### Selecting one of the crystals that contain magnesium by its shear modulus

Goal: a shear modulus of 20 GPa, within 3 GPa. Candidates: 11 crystals that contain magnesium. Method: MACE-MPA-0+D3(BJ) in MACE, one candidate per run. We already know the mean nearest-neighbour distance of every candidate from earlier calculations. Here they are.

| candidate | structure | mean nearest-neighbour distance (Å) |
|---|---|---|
| Mg2Zn2SiSnO8 | Imm2 | 1.89 |
| MgZnSe2 | R3m | 2.49 |
| MgH2O2 | P-3m1 | 1.20 |
| Mg3ZnSi2Sn2O12 | R3 | 1.89 |
| Mg5Zn2O7 | C2/m | 2.10 |
| MgTiO3 | R3c | 1.89 |
| MgZn5O6 | R3 | 1.98 |
| MgSn7O8 | I4mm | 2.19 |
| MgZnI4 | P2/m | 2.87 |
| Mg2ZrHfTi2O10 | Cm | 1.96 |
| Mg2Hg4Te3Se3 | P3m1 | 2.69 |

Among crystals that contain magnesium, earlier results link mean nearest-neighbour distance and shear modulus: those with a larger mean nearest-neighbour distance mostly have a lower shear modulus. This helps us pick.

For MgZnI4, the first candidate, the shear modulus is 11 GPa.

Too low. We move to a smaller mean nearest-neighbour distance and pick Mg2Hg4Te3Se3, whose mean nearest-neighbour distance is 2.69 Å. This gives 12 GPa.

A straight line through the last two results puts the target at a mean nearest-neighbour distance of about 1.25 Å. Of the remaining candidates, MgH2O2 comes nearest (1.20 Å). It gives 48 GPa.

A straight line through the last two results reaches the target at a mean nearest-neighbour distance near 2.36 Å. The closest candidate still left is MgZnSe2 (2.49 Å), which gives 21 GPa.

That matches the target. The search stops here.